### Finding a wanted density among crystals of two elements

Which of 13 crystals of two elements has a density of 6.1 g/cm³, within 0.4 g/cm³? Each candidate is calculated in turn. The calculations use PBE in the unnamed code. Known values of the mean atomic mass for the candidates are these.

```
candidate     structure  mean atomic mass (u)
Sr3Be4            Pm-3m                  42.7
Ga2Cl3            P-3m1                  49.2
SnSb          rock salt                 120.2
ZrSi7             Fm-3m                  36.0
Rb2Na      antifluorite                  64.6
RbP2               Pmmm                  49.1
HfRe3        Cu3Au type                 184.3
SrO           rock salt                  51.8
Sn2F               Pnnm                  85.5
Hf4O3             P-42m                 108.9
CaF7              Fm-3m                  21.6
Ta2H3            P6/mmm                  73.0
Bi2Te          P4_2/nmc                 181.9
```

The candidates are crystals of two elements. For such crystals of two elements, earlier results link a higher mean atomic mass with a higher density in most cases. The choice relies on this link.

The search starts with Ga2Cl3. The result is 3.0 g/cm³.

The value falls short. A higher mean atomic mass should help. Sn2F has 85.5 u and gives 5.9 g/cm³.

This is the crystal sought. The search is complete.